Which biaxial strain in the (100) plane brings the mean nearest-neighbour distance of LuNbSi2O8 (I-4m2) to 1.725 Å? We accept anything within 0.001 Å. To find out, we run PBEsol in VASP 6.6.1. The catch is that runs exist for 0, +1.2, +2.4 and +3.6 % and for nothing in between.

The first run is at +1.2 %. It gives 1.719 Å. Right now we are too low. From physics, stretching a crystal usually moves its atoms apart. So the next run should use +2.4 %. That run gives 1.725 Å. This is close enough to 1.725 Å. We are done, after two runs.